Which of the 9 crystals that contain lead has an elastic constant C13 of 32.84 GPa, within 2.00 GPa? To answer this, candidates were calculated one after another with SevenNet-0 in SevenNet.

The table below gives the formation energy of every candidate as known from previous calculations.

\begin{tabular}{lr}
\hline
candidate & formation energy (eV/atom) \\
\hline
YbPbTe2 (R-3m) & -1.0266 \\
TiNbPb2O6 (P4/mmm) & -2.1486 \\
BaPbSeS (R3m) & -1.3335 \\
ZnAg2PbS4 (I-42m) & -0.2609 \\
Sr2TiPbO6 (P4/mmm) & -2.3765 \\
BaHf2PbO6 (P4/mmm) & -2.9976 \\
Na5Pb2O6 (P-31m) & -1.1776 \\
SrPb2F6 (P-3m1) & -2.8867 \\
ZrHfPb2O6 (R3m) & -2.5389 \\
\hline
\end{tabular}

The selection relied on a trend seen in earlier results for crystals that contain lead, in which a higher formation energy usually accompanies a lower elastic constant C13.

The first candidate, Sr2TiPbO6, gave an elastic constant C13 of 70.30 GPa.

Since the value was too high, Na5Pb2O6 was calculated next, its formation energy of -1.1776 eV/atom being higher. The result was 29.97 GPa.

A straight line through the last two results places the target at a formation energy of about -1.2629 eV/atom. Of the remaining candidates, BaPbSeS (-1.3335 eV/atom) comes closest, and it gave 31.63 GPa.

As the value lies within the tolerance, this is the crystal sought, found after three runs.